# Finding the pressure at which InTlSe2 (I4/mcm) reaches a set longitudinal speed of sound

Using PET-OMAD-S in UPET 0.3.1, I search for the pressure that gives InTlSe2 (I4/mcm) a longitudinal speed of sound of 2.83 km/s, with a tolerance of 0.04 km/s. In this workflow I am limited to the settings 1.5, 3, 4.5 and 6 GPa.

Starting at 1.5 GPa, I get 2.76 km/s. Run one was made at the extreme setting and fell short of the target. With the remaining settings all on one side, 4.5 GPa came next. Its result was 3.12 km/s. The target lies between the results at 1.5 GPa and 4.5 GPa, so I run at 3 GPa, which lies between them. It gives 2.95 km/s. The search ends without a match. The target of 2.83 km/s lies between the results for 1.5 GPa and 3 GPa, two neighbouring settings, but neither result is within the tolerance. The closest is 1.5 GPa, with 2.76 km/s. A straight line between the two results reaches the target at about 2.1 GPa.